### Finding the shear strain between [0001] and [1-100] that gives SiC (P6_3mc) a desired minimum direct gap

To find out which shear strain between [0001] and [1-100] gives SiC (P6_3mc) a minimum direct gap of 3.672 eV, within 0.005 eV, we carry out a series of r2SCAN calculations in the unnamed plane-wave code. Calculations are available only at the following settings: 0, +1.5, +3 and +4.5 %.

The search opens with a run at +3 %, which gives 3.725 eV.

This is too high, and from one run alone we cannot tell which way to go. A second run at +1.5 % gives 3.762 eV.

Drawing a straight line through the two most recent results, the target lies at roughly +5.1 %. At the nearest setting, +4.5 %, the result is 3.672 eV.

With that, the target is met within the tolerance, and the search ends.